## Searching films that contain sodium for a chosen surface energy

One by one, 11 films that contain sodium are calculated with MACE-MPA-0 in MACE, with the goal of finding a surface energy of 0.263 J/m² within 0.030 J/m².

Earlier calculations give the mean nearest-neighbour distance of each candidate, as listed in the following table.

\begin{tabular}{lrrr}
\hline
candidate & crystal structure & film & mean nearest-neighbour distance (Å) \\
\hline
Na3P(0001) & P6\_3/mmc & 4.4 Å & 3.00 \\
NaMgAs(001) & P4/nmm & 7.2 Å & 2.91 \\
Na2La2Sb2O(100) & Imm2 & 9.4 Å & 2.66 \\
NaCrSe2(11-20) & R-3m & 5.5 Å & 2.58 \\
Na3BiO4(100) & I-42m & 5.2 Å & 2.11 \\
NaAlGe(100) & P4/nmm & 4.2 Å & 2.68 \\
NaScSi2O6(001) & C2/c & 7.7 Å & 1.73 \\
Na3In(100) & I4/mmm & 7.3 Å & 3.27 \\
NaTaO3(001) & Pnma & 8.2 Å & 2.01 \\
NaCuSe(100) & P4/nmm & 4.0 Å & 2.55 \\
NaNbO3(10-11) & R-3 & 4.4 Å & 1.96 \\
\hline
\end{tabular}

Among films that contain sodium, a larger mean nearest-neighbour distance has mostly gone together with a lower surface energy in earlier results, and the search makes use of this.

The first candidate is NaScSi2O6(001), and its surface energy comes out as 1.298 J/m². Being above the target, this result leads us to Na3In(100), which has a larger mean nearest-neighbour distance of 3.27 Å. The calculation returns 0.246 J/m². Since this result falls within the tolerance, this is the crystal that was sought, found after two runs.